Reaching a set volume per atom in YTaO4 (P2/c) by adjusting the biaxial strain in the (010) plane

For YTaO4 (P2/c), the biaxial strain in the (010) plane is varied until the volume per atom reaches 12.730 Å³ within 0.020 Å³. Each run is a PET-OMat-S calculation in UPET 0.3.1. The data set covers -1, 0, +1 and +2 % and no intermediate settings.

A first calculation at 0 % yields 12.610 Å³. So far the result is too low, and stretching a crystal usually gives it more volume. This points to +2 % as the next setting. It gives 12.839 Å³. Drawing a straight line through the last two results puts the target near +1.0 %. The closest setting on offer, +1 %, gives 12.729 Å³. That result is close enough to 12.730 Å³, and the search stops after three runs.